Among 10 crystals that contain tantalum, one with a density of states near the Fermi level of 1.328 states/eV per atom ± 0.040 states/eV per atom is sought. Each candidate is calculated in turn, using PBEsol in VASP.

The table below lists the volume per atom of every candidate, taken from earlier calculations.

```json
[
  {"candidate": "TaMo5 (P4/mmm)", "volume per atom (Å³)": 15.690},
  {"candidate": "TaV2N3 (R32)", "volume per atom (Å³)": 9.210},
  {"candidate": "TaW (Fd-3m)", "volume per atom (Å³)": 16.506},
  {"candidate": "TaNb3As2N2 (Cm)", "volume per atom (Å³)": 13.773},
  {"candidate": "ZrTa2MoC2 (P3m1)", "volume per atom (Å³)": 13.854},
  {"candidate": "Ti3Ta2WSi2 (Pm)", "volume per atom (Å³)": 15.629},
  {"candidate": "TiTaSi4 (Amm2)", "volume per atom (Å³)": 14.261},
  {"candidate": "ZrTaSi2 (P2_1/m)", "volume per atom (Å³)": 16.059},
  {"candidate": "HfTa (C2/m)", "volume per atom (Å³)": 19.425},
  {"candidate": "Ta2W2MoN5 (C2)", "volume per atom (Å³)": 10.278}
]
```

For crystals that contain tantalum, earlier results indicate that volumes per atom and densities of states near the Fermi level mostly rise together. Candidates are chosen accordingly. First candidate: Ti3Ta2WSi2. Its density of states near the Fermi level is 1.223 states/eV per atom. The value is too low. TaW, with a larger volume per atom of 16.506 Å³, comes next and gives 0.700 states/eV per atom. The result for TaW moved away from the target, against the rule of thumb. Volume per atom is not all that counts. The search continues. To bring the value up, we go to a larger volume per atom. The candidate HfTa, at 19.425 Å³, gives 1.309 states/eV per atom. With a target of 1.328 states/eV per atom, this crystal meets the criterion, and no further crystals are needed.